Calculations with LDA in CP2K 2026.2 are used to find at which strain along [100] under uniaxial stress the volume per atom of GaIn3AsN3 (Pm) comes to 16.63 Å³, within 0.01 Å³. Runs could be performed at -3.6, -2.4, -1.2 and 0 % and at no other settings.

At 0 %, the first run yields 16.71 Å³. Here the value was too high, and stretching a crystal usually gives it more volume. The next setting chosen on that basis was -2.4 %, giving 16.56 Å³. The last two runs, joined by a straight line, point to about -1.3 %. The closest available setting, -1.2 %, gives 16.63 Å³. That result is within the tolerance, and no further runs were needed.

Below, each of the runs described in this section is listed in the order in which it was made.

| strain (%) | volume per atom (Å³) |
|---|---|
| 0 | 16.71 |
| -2.4 | 16.56 |
| -1.2 | 16.63 |